Target: a band gap of 1.15 eV for MgTe (R3m), within 0.09 eV. Setting: share of Mg replaced by Cd. Method: PBEsol in the unnamed code. For this, the options are 0, 16.7, 66.7, 83.3 and 100 %, with nothing outside that list.

Run one is at 16.7 % and comes out at 1.93 eV. This is too high, and the right direction is not yet known. At 0 %, the second run gives 2.37 eV. A linear estimate from the last two runs points to about 46 %. The closest setting we can use is 66.7 %, and it gives 1.15 eV. This result is within tolerance, and the search is done.